### Searching crystals that contain germanium for a given effective hole mass

We have 10 crystals that contain germanium, and we want the one whose effective hole mass comes to 0.392 mₑ, give or take 0.070 mₑ. Each candidate gets its own PBEsol calculation in VASP.

Earlier calculations give us the band gap of every candidate, as listed here:

\begin{tabular}{lrr}
\hline
candidate & structure & band gap (eV) \\
\hline
Ba3GeO4 & Pm-3m & 1.4 \\
Si4GeSn & C222\_1 & 0.3 \\
ZrHfTiGeO8 & I-4 & 3.2 \\
Cd2SiGeO6 & R-3 & 1.8 \\
SiGeSn2O8 & Pmmn & 1.6 \\
Hf2SiGeO8 & Cmm2 & 2.7 \\
SiGe2SnO8 & Cmm2 & 1.7 \\
HfPdGe & half-Heusler & 0.6 \\
Si2GeSn3N8 & Cm & 1.1 \\
MgAg2GeS4 & Ama2 & 0.6 \\
\hline
\end{tabular}

We can use a trend from earlier results: among crystals that contain germanium, the band gap and the effective hole mass mostly rise together. So when the effective hole mass should be larger, we pick a candidate whose band gap is larger.

Starting with Si4GeSn, the effective hole mass is 0.159 mₑ.

As the result falls short of the target, MgAg2GeS4, with a larger band gap of 0.6 eV, is calculated next and gives 0.361 mₑ.

This is the one, so we stop the search here.